We have 11 crystals that contain gold. We want one with a density of 7.476 g/cm³, give or take 0.500 g/cm³. Each candidate is calculated in turn with PW91 in Quantum ESPRESSO.

For each candidate, the mean atomic mass is already known:

| candidate | mean atomic mass (u) |
|---|---|
| Mg2AgAu (Heusler) | 88.36 |
| BaAu2 (P6/mmm) | 177.09 |
| AuPt (WC type) | 196.03 |
| AgAu2N (P4/mmm) | 128.95 |
| AuPt (CsCl type) | 196.03 |
| AuPd4 (R-3m) | 124.53 |
| MgAuSn (half-Heusler) | 113.33 |
| Li2GaAu (F-43m) | 70.14 |
| Li2TlAu (F-43m) | 103.81 |
| MgAu (CsCl type) | 110.64 |
| Na2InAuP2 (P-4m2) | 69.95 |

The trend holds within crystals that contain gold. Earlier results link a higher mean atomic mass to a higher density in most cases. So the mean atomic mass guides the choice.

Starting with AgAu2N, we obtain 10.636 g/cm³. We are above the target. We pick a crystal with a lower mean atomic mass. That is Li2TlAu, with 103.81 u, and it gives 9.324 g/cm³. The result is too high. Mg2AgAu has a lower mean atomic mass, namely 88.36 u. It comes out at 8.089 g/cm³. The linear estimate from the last two results is a mean atomic mass of about 80.69 u. Among the remaining candidates, Li2GaAu is nearest, with 70.14 u. The result is 7.670 g/cm³. This is the crystal we were looking for. Its result matches the target, 7.476 g/cm³.